## HfSeS (P3m1): the shear strain between [1-100] and [11-20] required for a prescribed band gap

The aim was to find the shear strain between [1-100] and [11-20] that brings the band gap of HfSeS (P3m1) to 0.22 eV, within a tolerance of 0.02 eV, on the basis of LDA calculations carried out in FLEUR. The crystal structures used in these calculations had previously been relaxed at the PBE+D3(BJ) level. Runs can be carried out only at 0, +1.5, +3 and +4.5 %, with no intermediate settings.

Starting at +1.5 %, we obtain 0.32 eV. This exceeds the target, so a second run at +4.5 % was needed to see which way to proceed, and it gives 0.17 eV. From a straight line through the last two points, the target should lie at roughly +3.5 %. The run at +3 %, the nearest setting available, yields 0.25 eV. Between the neighbouring settings +3 % and +4.5 %, the result passes through the target of 0.22 eV, yet neither of them lies within the tolerance. The setting +3 % comes closest, giving 0.25 eV, and a straight line between the two results reaches the target at about +3.6 %.